The maximum zone-centre phonon frequency without LO shift of CaTl (CsCl type) as a function of the shear strain between [001] and [110]

For CaTl (CsCl type), the aim is a maximum zone-centre phonon frequency without LO shift of 128 cm⁻¹, within 1 cm⁻¹, and the quantity to be varied is the shear strain between [001] and [110]. The calculations were carried out at the PET-OMat-S level in UPET. Calculations are, however, available only at 0, +1.12, +2.25 and +3.38 %, so the answer must be drawn from these settings alone.

Starting at 0 %, one obtains 118 cm⁻¹. +1.12 % is taken next, because the first run, made at the outermost setting, returned a value that was too low and so left only one direction open. The value at +1.12 % is 122 cm⁻¹. Continuing in the same direction to +2.25 %, one obtains 125 cm⁻¹. Drawing a straight line through the two most recent results, one expects the target at roughly +3.4 %. At +3.38 %, the nearest available setting, the value is 128 cm⁻¹. This agrees with the target of 128 cm⁻¹ to within the tolerance, and the search ends after four runs.